### A set volume per atom sought among crystals of space group R3m

Of 11 crystals of space group R3m, one was sought with a volume per atom of 30.84 Å³, within 0.60 Å³. The volume per atom was calculated candidate by candidate, using PBEsol in SIESTA. Before the runs, the mean atomic mass of all candidates was available, as follows.

```
candidate    mean atomic mass (u)
TlAuP2                     115.82
Ga4InN5                     46.37
Cd2Cu3Se2S3                 66.96
In5As3P2                    86.08
Al3In2N5                    38.06
Al7GaAu4                    87.21
Zn4CdO5                     45.39
Zn5Te4S                     86.94
Zn2SeS                      60.45
HfZnSb2                    121.85
InB4As5                     53.27
```

For crystals of space group R3m, earlier results showed mean atomic mass and volume per atom rising together: where the mean atomic mass was higher, the volume per atom was mostly larger as well. The candidates were chosen accordingly. The search began with Ga4InN5. Result: 12.34 Å³. The last result was below the target. Next was TlAuP2, chosen for its higher mean atomic mass of 115.82 u, and it gave 24.03 Å³. Result too low. Moved to a higher mean atomic mass with HfZnSb2 (121.85 u): 30.78 Å³. The value fell within the tolerance, so the search ended with this crystal.